The task is to find, among 12 crystals that contain magnesium, one whose formation energy is −1.7841 eV/atom, within 0.0600 eV/atom. I calculate candidates one by one with rev-vdW-DF2 in VASP.

The table below lists the mean atomic mass of each candidate, which is already known.

```
candidate	structure	mean atomic mass (u)
MgPb3O4	P4mm	89
MgSn7O8	R3m	61
MgZnTe2	Amm2	86
MgSnS2	P4mm	52
MgPbO2	P4/nmm	66
Mg4Te3Se	P4mm	70
MgSnSe2	P4mm	75
MgSnO2	P4mm	44
MgPb3O4	I4mm	89
MgCl2	R-3m	32
MgGe2Sn3O6	P4mm	52
MgSnO2	Aem2	44
```

The choice follows a trend from earlier results for crystals that contain magnesium: a higher mean atomic mass mostly comes with a higher formation energy.

First comes MgCl2. Its formation energy is −2.0668 eV/atom. Since the result lies below the target, I pick MgSnO2 (P4mm), whose mean atomic mass is higher at 44 u. It gives −1.9678 eV/atom. The linear estimate from the last two results points to a mean atomic mass of about 66 u. MgPbO2 is nearest among those left, with 66 u, and comes out at −1.8715 eV/atom. A linear estimate places the target at a mean atomic mass near 86 u. Among the remaining crystals, MgZnTe2 with 86 u is closest. It gives −0.4338 eV/atom. Going by a straight line through the last two results, the target lies near a mean atomic mass of 67 u. The closest remaining candidate is Mg4Te3Se, at 70 u, which gives −0.8799 eV/atom. The search stops here. Going by the results and the rule that guides the search, the crystal we want has a mean atomic mass from 66 u to 70 u. No remaining candidate falls there, and the nearest value I find is −1.8715 eV/atom, for MgPbO2.